This search seeks the pressure at which the minimum direct gap of NaScHf2O6 (Pmm2) equals 3.51 eV within 0.01 eV, computed with PBEsol in VASP. Calculations are available only at 0, 1.5, 3 and 4.5 GPa.

The first run, at 0 GPa, gives 3.44 eV. The first run, at an extreme setting, gave a value too low, so only settings on one side remain. 3 GPa is next and gives 3.51 eV. With this result within tolerance, the search for 3.51 eV ends.